Among 14 crystals of space group P-43m, you look for a shear modulus of 34.2 GPa, with a tolerance of 3.0 GPa. The calculations run one by one in MACE 0.3.16 with MACE-MPA-0. We start from known values. The next table gives the volume per atom of each candidate from earlier work.

```
candidate    volume per atom (Å³)
Ge7C                       19.915
Mg4VN4                     12.304
NaSrIn3P4                  28.351
Na3CuBr4                   32.672
Ga4AsP3                    21.542
V4Ni4Si3Pb                 14.776
GaIn3As4                   28.231
Zn3CdO4                    13.446
Zr4H7O                      9.588
GePb4C3                    22.111
Mg4TeSe3                   28.728
Al5Ga3Au4                  18.912
ZrTi3Pd4Sn4                20.396
Nb4Co4SiGe3                15.633
```

The choice follows a trend from earlier results for crystals of space group P-43m. Where the volume per atom is larger, the shear modulus is mostly lower.

For Zr4H7O, the first candidate, you obtain 48.1 GPa. Too high, so you choose Zn3CdO4, whose volume per atom is larger at 13.446 Å³. The calculation gives 32.9 GPa. The value is close enough to 34.2 GPa, so this crystal is the answer.